Which biaxial strain in the (100) plane gives SnO2 (rutile) a band gap of 0.592 eV? The tolerance is 0.010 eV. Runs with optB88-vdW in VASP settle this. Only the settings -1, 0, +1 and +2 % are available for runs.

At 0 % the result is 0.721 eV. The result is too high. A second point is needed to find the direction. At +1 % the value is 0.626 eV. The last step went the right way but not far enough. The next run is further on, at +2 %. It gives 0.552 eV. No available setting meets the target of 0.592 eV. The two neighbouring settings +1 % and +2 % bracket it. Both results fall outside the tolerance. The nearest is +1 %, which gives 0.626 eV. Linear interpolation puts the target near +1.5 %.